Objective: a formation energy of -0.116 eV/atom ± 0.020 eV/atom among 8 crystals of space group I-4m2 that contain selenium. Method: LDA in CP2K 2026.2, one candidate per run. Earlier calculations give the following values of mean nearest-neighbour distance for the candidates.

| candidate | mean nearest-neighbour distance (Å) |
|---|---|
| In2CuPSe2 | 2.453 |
| SnBiSbSe4 | 2.855 |
| In2CuAsSe2 | 2.494 |
| Bi2TeSe2 | 2.858 |
| Zn5TeSe2S2 | 2.390 |
| Cd3SeS2 | 2.533 |
| Ga2CuPSe2 | 2.350 |
| Al2CuPSe2 | 2.358 |

Among crystals of space group I-4m2 that contain selenium, a larger mean nearest-neighbour distance has mostly gone with a higher formation energy in earlier results, and the search uses this to choose the next candidate.

The search begins with Cd3SeS2, for which the result is -0.618 eV/atom. Below target. The next candidate, Bi2TeSe2, has a larger mean nearest-neighbour distance of 2.858 Å and returns 0.049 eV/atom. The result is too high. SnBiSbSe4, with a smaller mean nearest-neighbour distance (2.855 Å), follows and gives -0.187 eV/atom. Search closed without a match. From the results so far and the rule guiding the search, the wanted crystal should have a mean nearest-neighbour distance between 2.855 Å and 2.858 Å, yet none of the untried candidates falls in that range. The closest result was that of SnBiSbSe4, at -0.187 eV/atom.